There are 12 crystals that contain arsenic to choose from, and the one wanted has an elastic constant C11 of 105.73 GPa, to within 4.00 GPa. Its elastic constant C11 is found by calculations with LDA in CP2K, done for one candidate after another. The mean nearest-neighbour distance of each candidate is already known from earlier calculations and is listed in the table below.

| candidate | structure | mean nearest-neighbour distance (Å) |
|---|---|---|
| AlGaSbAs | R3m | 2.493 |
| Al2SbAs | P3m1 | 2.498 |
| GeAs2Te3S | R3m | 2.740 |
| Rb2Ca2SbAs | P4mm | 3.147 |
| Ga2AsP | P-4m2 | 2.372 |
| Al2GaAs3 | P3m1 | 2.436 |
| Al2GaAs2P | I-4m2 | 2.399 |
| In6As5P | P3m1 | 2.595 |
| Al7AsP6 | R3m | 2.355 |
| InAs | zinc blende | 2.619 |
| Hg2AsBr | R3m | 2.621 |
| Ga3SbAs2 | I-4m2 | 2.480 |

Earlier results for crystals that contain arsenic show that those with a larger mean nearest-neighbour distance mostly have a lower value of the elastic constant C11. This was used to guide the choice of candidates.

The first calculation is for Hg2AsBr and gives 65.01 GPa.

This is too low, so the next candidate has a smaller mean nearest-neighbour distance: Ga2AsP, with 2.372 Å. It gives 158.65 GPa.

A linear estimate points to a mean nearest-neighbour distance of about 2.513 Å. Among the remaining crystals, Al2SbAs is closest (2.498 Å). For it, 114.84 GPa is found.

Since the result is above the target, a crystal with a larger mean nearest-neighbour distance is chosen next. This is In6As5P, whose mean nearest-neighbour distance is 2.595 Å, and it gives 104.48 GPa.

This result is close enough to the target of 105.73 GPa, so the search ends with this crystal after four runs.